Screening films that contain nitrogen for a crystal with a given ionisation energy

Using PBE in the unnamed code, we calculate the ionisation energy of 14 films that contain nitrogen one by one until a value of 5.43 eV, within 0.10 eV, turns up. We start from the mean nearest-neighbour distance of each candidate, known from earlier calculations:

```
candidate	crystal structure	film	mean nearest-neighbour distance (Å)
AlGaPN(11-20)	R3m	8.7 Å	1.9540
AlBPN(11-20)	P3m1	7.9 Å	1.7138
GaAlN2(11-20)	P3m1	4.8 Å	1.8529
ScInN2(11-20)	R-3m	11.5 Å	2.2010
ScAlGaN3(010)	C2/c	9.3 Å	2.0387
Al2BN3(100)	Cmc2_1	13.4 Å	1.6946
Al5InN6(10-10)	P31m	4.8 Å	1.8517
ZnSnN2(100)	Pca2_1	11.8 Å	2.0139
ScN(001)	rock salt	11.3 Å	2.2044
YGaIn2N4(010)	Cm	5.4 Å	2.0300
InBPN(11-20)	P3m1	5.1 Å	1.7463
NbN(110)	I4_1md	17.5 Å	2.1863
LaY4N5(11-20)	R-3m	3.5 Å	2.1730
Sc3InN4(110)	P4/mmm	9.1 Å	2.2070
```

Among films that contain nitrogen, a larger mean nearest-neighbour distance has mostly gone with a lower ionisation energy in earlier results, and this guides which candidate we try.

First up is Sc3InN4(110), which gives 3.93 eV. That's too low, so next is a crystal with a smaller mean nearest-neighbour distance: Al5InN6(10-10), at 1.8517 Å. It gives 5.58 eV. A straight line through the last two results puts the target at a mean nearest-neighbour distance of about 1.8840 Å. Of the remaining candidates, GaAlN2(11-20) comes closest, with 1.8529 Å, and gives 5.44 eV. The result is close enough to 5.43 eV, so we have found the crystal we were after.